Finding the strain along [110] under uniaxial stress that gives AlSb (zinc blende) a chosen uniaxial stress

We want to find the strain along [110] under uniaxial stress at which AlSb (zinc blende) has a uniaxial stress of 1.8 GPa, give or take 0.2 GPa. To find it, we run MACE-MPA-0 calculations in MACE. The available settings are limited to -3, -1.5, +1.5 and +3 %.

The first run, at +1.5 %, gives 1.0 GPa. Our current value is too low, and more stretching needs more tensile stress. The search therefore moves to +3 %, which gives 1.9 GPa.

The result is close enough to the target, so we are done after two runs. An interpolation between the runs puts exactly 1.8 GPa at about +2.83 %.